Search for the strain along [010] under uniaxial stress that brings the density of WSiGe (Cm) to 10.904 g/cm³, within 0.010 g/cm³, using r2SCAN calculations in VASP. The available settings are 0, +1, +2 and +3 %. No runs are possible between or beyond them.

Starting at 0 % gives 11.061 g/cm³. As the value is too high and stretching a crystal usually lowers its density, the search moves to +2 %. This gives 10.901 g/cm³. Inside the tolerance, so search finished. Total: two runs.